The aim here is to find the biaxial strain in the (110) plane at which the volume per atom of Be2C (antifluorite) reaches 6.75 Å³ within 0.01 Å³, using LDA calculations in Quantum ESPRESSO 7.5. Runs are available at 0, +0.8, +1.6 and +2.4 % and at no other settings, which means the setting in question can only be one of these.

At 0 %, the first value obtained is 6.47 Å³.

It is known that stretching a crystal usually gives it more volume. With the current value too low, this pointed the search toward +0.8 %, and the run there gave 6.56 Å³.

A straight line through the last two runs reaches the target at about +2.49 %, so the nearest available setting, +2.4 %, is taken next and gives 6.75 Å³.

This lies within the tolerance, so the search ends here after three runs.